The band gap of 8 crystals of space group Cm is calculated one by one with RPBE (GPAW) until one reaches 0.804 eV within 0.100 eV. Relaxation was done separately, with PBE. Table of candidates with mean atomic mass, known in advance:

| candidate | mean atomic mass (u) |
|---|---|
| Hf2Ta3CrC6 | 85.32 |
| Mg2Zn2H5F3 | 20.12 |
| MgSn5O6 | 59.49 |
| Al2Ga2AsP3 | 45.16 |
| Hf2Ta3MoC6 | 88.99 |
| Ti3Mo5CN7 | 45.84 |
| AlGaIn4As3P3 | 72.81 |
| Sc3InO6 | 34.57 |

Earlier results for crystals of space group Cm show that a higher mean atomic mass mostly goes with a smaller band gap. This guides the choice of candidates here.

Began with Hf2Ta3MoC6, which gives 0.000 eV. Below target, so lower mean atomic mass next: AlGaIn4As3P3, mean atomic mass 72.81 u, gives 0.220 eV. Linear estimate puts the mean atomic mass at about 29.86 u, so Sc3InO6 (34.57 u) is next. It gives 3.552 eV. Estimate by straight line: mean atomic mass ≈ 66.11 u. Next MgSn5O6 (59.49 u): 1.207 eV. End of search, no crystal found. Bounds on mean atomic mass implied by the results and the guiding rule: 59.49 u to 72.81 u. No untried candidate lies inside these bounds. Closest: MgSn5O6 (1.207 eV).